Our target is a volume per atom of 11.12 Å³ for CaMnN2 (P6_3/mmc), with a tolerance of 0.01 Å³. The quantity to vary is the biaxial strain in the (11-20) plane. Calculations are done with PET-OMat-S in UPET. The calculations are limited to the settings 0, +0.5, +1 and +1.5 %.

Step 1: run at 0 %. The value is 10.95 Å³.

Physics helps here: stretching a crystal usually gives it more volume. The current value is too low. So we move to +1 %. Its result is 11.12 Å³. This lies within the tolerance, so we are done.